**Ionisation energy across films that contain nitrogen: locating a target value**

Which of 12 films that contain nitrogen reaches an ionisation energy of 5.154 eV, to within 0.090 eV? Candidates are calculated in turn with HSE06 in the unnamed plane-wave code.

The following table collects the band gap of each candidate from earlier calculations.

```
candidate       crystal structure    film  band gap (eV)
MgZn2N2(10-11)              P-3m1   5.1 Å          1.153
GeN2(001)                    Pa-3   7.0 Å          2.179
SrN6(010)                    Fddd   8.6 Å          4.777
MgCN2(11-20)             P6_3/mmc   4.9 Å          3.911
Ca2PN3(001)                  Cmce  16.8 Å          3.488
HC2N3(110)                 Cmc2_1  11.6 Å          4.470
ZrZnN2(11-20)                P3m1   4.9 Å          2.748
Zn2GaNO2(100)              Cmc2_1   4.8 Å          3.008
Sr2NF(001)                  Fd-3m   5.3 Å          1.359
CdGeN2(010)                Pna2_1  13.7 Å          2.140
CdSiN2(010)                Pna2_1   6.7 Å          2.588
Hf2CN4(10-11)               P-3m1  11.3 Å          3.793
```

Earlier results for films that contain nitrogen show that those with a larger band gap mostly have a higher ionisation energy, and this guides the choice of candidates.

Calculation starts with SrN6(010), whose ionisation energy comes out at 6.269 eV.

Since the result exceeds the target, the next choice is Hf2CN4(10-11), whose band gap of 3.793 eV is smaller. It yields 6.223 eV.

A value that is too high calls for a smaller band gap, so ZrZnN2(11-20), whose band gap is 2.748 eV, is calculated next, giving 4.655 eV.

Joining the last two points by a straight line gives about 3.081 eV as the band gap for the target. Among those left, Zn2GaNO2(100) at 3.008 eV is nearest, with a result of 6.099 eV.

After four runs, the search stops short of its aim. The accumulated results and the guiding rule place the band gap of the wanted crystal between 2.748 eV and 3.008 eV. None of the remaining candidates lies in that interval, and the nearest value obtained was 4.655 eV, for ZrZnN2(11-20).